Which of 11 crystals that contain arsenic has a longitudinal speed of sound of 5.39 km/s, within 0.08 km/s? We calculate the longitudinal speed of sound one candidate at a time with PET-OMat-S in UPET.

Known values of mean atomic mass for all candidates:

| candidate | structure | mean atomic mass (u) |
|---|---|---|
| Ga5InAs2P4 | Cm | 61.43 |
| AlAs | Pa-3 | 50.95 |
| Ga2SbAs | Pmn2_1 | 84.03 |
| In7AsP6 | R3m | 76.04 |
| AlGa4As5 | Cm | 68.05 |
| MnRhBiAs | P3m1 | 110.44 |
| Ce2GaSb4As | Cmmm | 113.99 |
| TaNbAsP | Cm | 94.94 |
| Cu3AsSe4 | P-43m | 72.68 |
| AlGa5As6 | Cm | 68.76 |
| Ga5As2P3 | R3m | 59.14 |

Guiding the search is a trend seen earlier in crystals that contain arsenic, whose members with a higher mean atomic mass mostly show a lower longitudinal speed of sound.

1. We start with AlGa5As6, which gives 4.84 km/s.
2. The value lies below the target. Next is AlAs, whose mean atomic mass of 50.95 u is lower, and it gives 5.38 km/s.

The search is therefore over: this crystal meets 5.39 km/s.